**Effect of biaxial strain in the (100) plane on the density of Y6ScInN8 (P2/m), with a target value in view**

The aim is to find the biaxial strain in the (100) plane at which Y6ScInN8 (P2/m) has a density of 6.041 g/cm³, to within 0.006 g/cm³. I use PET-MAD-S 1.6 in UPET. The settings I can compute are limited to -1.5, -1, -0.5 and 0 %.

The first run, at 0 %, gives 5.957 g/cm³.

Result so far: too low. It is known that stretching a crystal usually lowers its density, which points to −1 %. That run gives 6.039 g/cm³. This meets the target within the tolerance, which ends the search after two runs.